A formation energy of -2.5548 eV/atom, within 0.0900 eV/atom, is the target for a search among 12 crystals of space group Amm2. Each candidate is calculated in turn with PBEsol in VASP 6.6.1.

The mean nearest-neighbour distance of each candidate is known from earlier calculations and is listed below.

| candidate | mean nearest-neighbour distance (Å) |
|---|---|
| ZrHf3Se8 | 2.650 |
| In4Sb3As | 2.735 |
| NbAl2CoNi2 | 2.479 |
| GdYGe2 | 2.802 |
| Li8SiSnO8 | 1.847 |
| CaNb2PbO6 | 2.129 |
| TaV3O8 | 1.819 |
| CoNi2B3 | 1.930 |
| Sr2HfTiO6 | 2.072 |
| Ca8Bi3SbO2 | 2.684 |
| ZnCd3Te4 | 2.723 |
| KYSn2O6 | 2.132 |

Among crystals of space group Amm2, a larger mean nearest-neighbour distance has mostly gone with a higher formation energy in earlier results. The choice of candidate is guided by this. For ZrHf3Se8, the first candidate, a formation energy of -1.0514 eV/atom is obtained. A smaller mean nearest-neighbour distance is sought because the last value is too high. The candidate CaNb2PbO6 (2.129 Å) is taken and gives -2.4996 eV/atom. This result is close enough to -2.5548 eV/atom, and the crystal is taken as the one sought. In total, two runs were made.